Selecting from crystals that contain calcium by band gap

The task is to find which of 8 crystals that contain calcium has a band gap of 2.0 eV, within 0.1 eV. The band gap is calculated for one candidate at a time, with PW91 in PySCF. A prior relaxation with PBEsol provided the structures for these calculations.

The mean atomic mass is known for all candidates. The table lists it.

```
candidate	mean atomic mass (u)
CaSe (rock salt)	59.5
CaAg (CsCl type)	74.0
CaS (rock salt)	36.1
CaAg3 (Cu3Au type)	90.9
SrCaTi2O6 (P4mm)	31.9
CaGaAgSb2 (P3m1)	92.2
Ca3Ag (Cu3Au type)	57.0
CaTe (rock salt)	83.8
```

The choice of candidates is guided by earlier results. For crystals that contain calcium, those with a higher mean atomic mass mostly have a smaller band gap. The first candidate is CaTe. Its band gap comes out as 1.4 eV. Too low a value calls for a lower mean atomic mass. The next candidate is CaSe, at 59.5 u. The result is 2.0 eV. The result matches the target of 2.0 eV within the tolerance. The search ends with this crystal.